## The minimum direct gap of crystals that contain selenium and a search for a chosen value

The question here was which of the 12 crystals that contain selenium reaches a minimum direct gap of 1.3 eV to within 0.1 eV. I used rev-vdW-DF2 in VASP and calculated the candidates one after the other. The following table shows the volume per atom of the candidates, as known from earlier calculations.

```
candidate,structure,volume per atom (Å³)
BeSe,wurtzite,17.23
GeSb2Te3Se,Cm,29.88
As2Se3,C2/m,23.77
P8TeSe11,P1,24.92
TiSn3Se4S4,P-3m1,23.69
Ga3In3Se4S2,Cm,26.45
Ga2SeS,R3m,23.27
Zn4SnTeSe4,R3m,25.90
Mo4Te5Se3,P3m1,23.40
Hf2PtSe2S4,P-3m1,21.73
In4TeSeS2,Cm,30.06
BiSbTe2Se,R3m,31.78
```

For crystals that contain selenium, earlier results suggest that the minimum direct gap is mostly smaller when the volume per atom is larger. I used this rule to pick candidates.

1. The first candidate I calculated was GeSb2Te3Se, and its minimum direct gap came out as 0.2 eV.
2. The value was too low. I therefore picked Zn4SnTeSe4, with a smaller volume per atom of 25.90 Å³, and got 0.7 eV.
3. A linear estimate from the last two results pointed to a volume per atom of about 21.12 Å³. I picked Hf2PtSe2S4, with 21.73 Å³, as the closest remaining crystal and obtained 1.3 eV.

So this is the crystal I was searching for, and I stopped at this point.